Among 11 crystals that contain barium, one with an effective hole mass of 1.121 mₑ, within 0.030 mₑ, is wanted. Calculations with PBEsol in VASP treat one candidate at a time.

For each candidate, the minimum direct gap is already known from previous calculations. The table below shows these values.

| candidate | structure | minimum direct gap (eV) |
|---|---|---|
| Ba3Ti2SnO9 | Cmmm | 2.4 |
| BaAsH | R3m | 1.0 |
| BaSnS2 | P2_1/c | 1.7 |
| Ba3Nb2PbO9 | P-3m1 | 2.1 |
| BaPb3Se2S2 | R-3m | 0.8 |
| Ba4Y2ScAlSe10 | Cm | 1.5 |
| BaZnC2O6 | R-3m | 3.1 |
| BaTiSe3 | P3m1 | 0.6 |
| BaAuSF | P4/nmm | 0.5 |
| Ba3Nb2SnO9 | P6_3/mmc | 1.9 |
| Ba3Hf2SnO9 | P-3m1 | 4.5 |

The choice is guided by a trend seen in earlier results for crystals that contain barium. In these, the effective hole mass is mostly larger where the minimum direct gap is larger.

We begin with BaAuSF, which gives 0.621 mₑ. The next candidate, BaSnS2, has a larger minimum direct gap of 1.7 eV, since the last result was too low. It gives 0.398 mₑ. Contrary to the rule of thumb, BaSnS2 takes the result further from the target. Other factors besides the minimum direct gap must play a part. We go on. The next candidate, BaZnC2O6, has a larger minimum direct gap of 3.1 eV, since the last result was too low. It gives 1.721 mₑ. The straight line through the previous two results points to a minimum direct gap of about 2.5 eV. The nearest candidate left is Ba3Ti2SnO9, whose minimum direct gap is 2.4 eV. The result is 1.116 mₑ. This lies within the tolerance. This crystal is the one that was sought.